We want to know the strain along [010] under uniaxial stress for which the mean nearest-neighbour distance of Si5Ge6Sn (Pmm2) comes to 2.375 Å within 0.001 Å. Calculations with LDA, carried out in CP2K, will tell us. You are limited to the settings -1.5, -0.75, 0, +0.75 and +1.5 %, and no runs can be made at values in between.

As a starting point we take 0 %, and the result is 2.387 Å. Since the value is too high and stretching a crystal usually moves its atoms apart, there is no need to test settings on the other side. The next run, at -0.75 %, produces 2.381 Å. If we draw a straight line through the two most recent results, it meets the target near -1.50 %. We therefore run at -1.5 %, the closest setting we can use, and get 2.375 Å. This lies within the tolerance of the target, so the search ends here.

Taken together, the calculations above make up the following list of runs, given in chronological order.

```
strain (%)  mean nearest-neighbour distance (Å)
0                                         2.387
-0.75                                     2.381
-1.5                                      2.375
```